Solution: the share of Ti replaced by Hf needed for a given mean nearest-neighbour distance of ZrTi3O8 (C2/m)

At which share of Ti replaced by Hf does the mean nearest-neighbour distance of ZrTi3O8 (C2/m) reach 2.030 Å, within 0.006 Å? Calculations with MACE-MPA-0 in MACE 0.3.16 answer this. Only the settings 0, 33.3, 66.7 and 100 % are available for the runs, so the answer has to be one of these.

The search begins with a run at 100 %, which gives 2.099 Å. Next comes 66.7 %, which gives 2.030 Å. It is chosen because the first run, made at the extreme setting, gave a value that was too high, so only settings on the opposite side are left to try. Since this value lies within the tolerance, no further run is needed.